Target for this search: a transverse speed of sound of 3.55 km/s, within 0.06 km/s, among 13 crystals of space group C2/m that contain nitrogen. The candidates are calculated one by one with PET-OMat-S in UPET.

The candidates and their known values of the mean atomic mass are listed below.

| candidate | mean atomic mass (u) |
|---|---|
| Hf2Ti5N7 | 49.6 |
| ZrNbN2 | 53.0 |
| Y6ScAlN8 | 44.8 |
| Zr3CN2 | 52.3 |
| Zr7HfC6N2 | 57.3 |
| Ta6CN2 | 125.1 |
| YSc2N3 | 36.8 |
| Hf2WMoN4 | 86.6 |
| V3Cr2N5 | 32.7 |
| HfNb4N5 | 62.0 |
| Y2Al3InN6 | 38.1 |
| YSc2Al3N6 | 28.7 |
| Sc2AlInN4 | 36.0 |

The choice is guided by a trend seen in earlier results for crystals of space group C2/m that contain nitrogen: where the mean atomic mass is higher, the transverse speed of sound is mostly lower.

For Y6ScAlN8, the first candidate, the calculation gave 4.36 km/s.

As the value is too high, the search moved to a higher mean atomic mass, choosing Hf2WMoN4 (86.6 u). The calculation gave 3.53 km/s.

The result matches the target of 3.55 km/s, so this is the crystal that was looked for. The search took two runs.